The task in this entry is to find, among 9 crystals that contain phosphorus, one whose elastic constant C44 is 62.69 GPa within 4.00 GPa. Each candidate is calculated separately with PET-MAD-S 1.6 in UPET. Earlier calculations give the following values of volume per atom for the candidates.

| candidate | volume per atom (Å³) |
|---|---|
| Al3P2N (P3m1) | 16.89 |
| Ba2Hf2P3F3 (P-6m2) | 23.30 |
| B3AsPN (P3m1) | 10.46 |
| Ga2BP3 (P3m1) | 17.23 |
| Li4PH (I4_1/a) | 14.61 |
| Al3In3Sb4P2 (P3m1) | 28.96 |
| ZnPbP2 (P-4m2) | 24.03 |
| TaWMoP3 (P3m1) | 14.88 |
| Al8Bi4As3P (R3m) | 27.04 |

Earlier results for crystals that contain phosphorus show that those with a larger volume per atom mostly have a lower elastic constant C44, and I use this to guide the choice. Beginning with Al3In3Sb4P2, I get 22.31 GPa. To bring the value up I take ZnPbP2, whose volume per atom of 24.03 Å³ is smaller. It yields 41.64 GPa. Drawing a straight line through the two latest results, I expect the target at a volume per atom of roughly 18.66 Å³. Among those left, Ga2BP3, at 17.23 Å³, is nearest, and I obtain 62.64 GPa. With this result the crystal matches the target, and I stop.